Searching crystals that contain antimony for a chosen Young's modulus

This search goes through 11 crystals that contain antimony to find one with a Young's modulus of 66 GPa, within 3 GPa. The Young's modulus is calculated with PET-OMat-S in UPET, one candidate at a time.

Here is the mean nearest-neighbour distance of every candidate, taken from earlier calculations:

| candidate | structure | mean nearest-neighbour distance (Å) |
|---|---|---|
| Na2BiSbTe4 | C2/m | 3.16 |
| Fe3NiSb3As5 | Pm | 2.41 |
| MnRhSb6 | C2/m | 2.64 |
| AlGa4Sb5 | I-4 | 2.69 |
| Al4BiSb3 | Cm | 2.71 |
| Ga3SbAsP | Imm2 | 2.50 |
| Ga4SbAs2P | Amm2 | 2.46 |
| Ga3SbAsP | Pmm2 | 2.50 |
| Ga2BSbAs2 | Cm | 2.28 |
| SnPbSbN | P3m1 | 2.45 |
| KLi2Sb | Heusler | 3.12 |

What do earlier results for crystals that contain antimony tell us? Mostly, a larger mean nearest-neighbour distance goes together with a lower Young's modulus, and we will let this guide the choice.

As a first try, Ga3SbAsP (Pmm2) gives 89 GPa. That is too high, so next is a crystal with a larger mean nearest-neighbour distance: AlGa4Sb5, at 2.69 Å. It gives 74 GPa. From the last two results, a linear estimate points to a mean nearest-neighbour distance of roughly 2.79 Å. We try Al4BiSb3, whose mean nearest-neighbour distance of 2.71 Å is nearest, and obtain 64 GPa. That value is close enough to the target of 66 GPa, and this crystal is the one the search was after. It took three runs.